The question here is at which share of Cl replaced by Br the density of ZrHfCl6 (P-31m) reaches 5.00 g/cm³, within 0.05 g/cm³. I answered it with rev-vdW-DF2 calculations in VASP. Runs are possible only at the following settings: 0, 16.7, 66.7 and 83.3 %.

The search begins at 16.7 %. Here the result is 4.12 g/cm³. So far the value is too low. A single run cannot show the direction. The next run is at 66.7 %. It gives 4.77 g/cm³.

A linear estimate from the last two runs puts the target near 84 %. The closest setting I can use is 83.3 %. The result there is 4.97 g/cm³. The result matches 5.00 g/cm³ within the tolerance. So the search stops after three runs.